## Finding a crystal among crystals of space group P2/m that has the wanted Fermi velocity

The aim is to find, among 8 crystals of space group P2/m, one with a Fermi velocity of 7.3 ×10⁵ m/s, within 0.1 ×10⁵ m/s. We calculate the Fermi velocity for one candidate at a time with revTPSS in VASP. The table below lists the mean nearest-neighbour distance of each candidate, as found in earlier calculations.

```json
[
  {"candidate": "W3Mo", "mean nearest-neighbour distance (Å)": 2.7310},
  {"candidate": "NbWMo2", "mean nearest-neighbour distance (Å)": 2.7432},
  {"candidate": "AlNiCu2", "mean nearest-neighbour distance (Å)": 2.4769},
  {"candidate": "NbW3", "mean nearest-neighbour distance (Å)": 2.7517},
  {"candidate": "Ni3Pt", "mean nearest-neighbour distance (Å)": 2.4592},
  {"candidate": "AlCu2Pt", "mean nearest-neighbour distance (Å)": 2.5770},
  {"candidate": "RuW3", "mean nearest-neighbour distance (Å)": 2.6882},
  {"candidate": "TaW3", "mean nearest-neighbour distance (Å)": 2.7529}
]
```

For crystals of space group P2/m, earlier results point to a rule: a larger mean nearest-neighbour distance usually means a higher Fermi velocity. That guides the choice of candidates.

We start with AlCu2Pt, which gives 6.7 ×10⁵ m/s. Too low. We move to a larger mean nearest-neighbour distance and try RuW3 (2.6882 Å), which gives 4.5 ×10⁵ m/s. Against the rule of thumb, RuW3 moved the result away from the target. The mean nearest-neighbour distance clearly isn't the whole story, so the search goes on. Since that is too low, we pick TaW3, whose mean nearest-neighbour distance is larger at 2.7529 Å. Its result is 7.7 ×10⁵ m/s. From the last two results, a straight line suggests a mean nearest-neighbour distance of roughly 2.7448 Å. We try NbWMo2 (2.7432 Å), the nearest remaining, and get 7.4 ×10⁵ m/s. That fits, so the search stops with this crystal.